The task is to find, among 10 crystals of the CsCl type, one with a volume per atom of 18.91 Å³ ± 0.50 Å³. The candidates are calculated one after another with PBE0 in VASP.

The mean atomic mass of each candidate is already known and listed below.

```
candidate  mean atomic mass (u)
CsI                      129.91
HfGe                     125.56
CaSe                      59.52
AlRu                      64.03
MnSi                      41.51
BAs                       42.87
MoSe                      87.46
InPd                     110.62
SnO                       67.35
ZnO                       40.69
```

For crystals of the CsCl type, earlier results indicate that a higher mean atomic mass mostly goes with a larger volume per atom. The search uses this relation.

The first candidate is MnSi. Its volume per atom comes out as 10.49 Å³. The last value is too low. Choosing a higher mean atomic mass leads to SnO, with a mean atomic mass of 67.35 u, which gives 14.80 Å³. From a linear estimate, the target corresponds to a mean atomic mass of roughly 91.99 u. We therefore calculate MoSe, whose mean atomic mass of 87.46 u is nearest to this, and obtain 14.91 Å³. A candidate with a higher mean atomic mass should bring the value up. The next one is InPd, whose mean atomic mass is 110.62 u, and it gives 17.51 Å³. A straight line through the last two results puts the target at a mean atomic mass of about 123.09 u. Of the remaining candidates, HfGe comes nearest (125.56 u) and gives 18.76 Å³. This crystal is the one sought, and the search ends.